I tried to determine the thickness of a film with (110) faces at which ZnTe (zinc blende) reaches an electron affinity of 3.55 eV, allowing a deviation of 0.03 eV. All runs were done with PBEsol in Quantum ESPRESSO. Only 4.3, 8.6, 12.8 and 17.1 Å could be used as settings in my runs.

At 8.6 Å, where I began, the value came out as 3.33 eV. With the value too low and only one point so far, I needed a second run to see the trend. At 4.3 Å I got 3.05 eV. The change was in the wrong direction, so I switched to 12.8 Å on the opposite side and got 3.47 eV. I had moved in the right direction but was still short of the target, so my next run was at 17.1 Å, further along. The result was 3.55 eV. Since this lies within the tolerance, I took it as the final result and stopped.